At which biaxial strain in the (001) plane would the volume per atom of ZrTiW2Si4 (Pm) come to 15.44 Å³, within 0.02 Å³? We answered this with PBE runs in VASP 6.6.1. The available runs covered -1.5, -0.75, 0, +0.75 and +1.5 % and no other settings.

We started at 0 %, which gave 15.22 Å³. The result so far was too low. It is known that stretching a crystal usually gives it more volume, so +1.5 % was chosen next and gave 15.45 Å³. This met the target of 15.44 Å³ within the tolerance after two runs in total. By interpolation, the setting for exactly 15.44 Å³ was about +1.435 %.